**Tuning the volume per atom of NaNbO3 (Amm2) by strain along [010] under uniaxial stress**

To find the strain along [010] under uniaxial stress at which NaNbO3 (Amm2) had a volume per atom of 12.643 Å³, within 0.008 Å³, a series of PBE calculations was run in SIESTA. Runs were possible at -3, -2, -1 and 0 % and at no intermediate or further settings.

The first value obtained, at 0 %, was 12.757 Å³. Because stretching a crystal usually gives it more volume, and the value obtained so far was too high, the appropriate next setting was -1 %. It gave 12.698 Å³. A straight line through the last two runs reached the target at about -1.9 %. The nearest available setting was -2 %, which gave 12.642 Å³. The search was therefore finished, having reached 12.643 Å³ within the tolerance.